**On the strain along [111] under uniaxial stress at which BaTiCuH6 (F-43m) attains a set transverse strain**

For BaTiCuH6 (F-43m), the strain along [111] under uniaxial stress is varied until the transverse strain equals 0.5 % within 0.1 %. All runs use PBEsol in VASP 6.6.1. No settings other than -1, -0.5, +0.5 and +1 % are available for runs.

A first run at +1 % gives −0.5 %. So far the result is too low. It is known that a crystal that is stretched in one direction usually shrinks across it. The next setting was therefore +0.5 %, which gave −0.4 %. Not far enough yet. Continuing in the same direction, the run at −0.5 % gives 0.2 %. A straight line through the two latest results meets the target at about −1.00 %. The setting −1 % is taken as nearest and gives 0.5 %. The target is reached within the tolerance, and the search is stopped.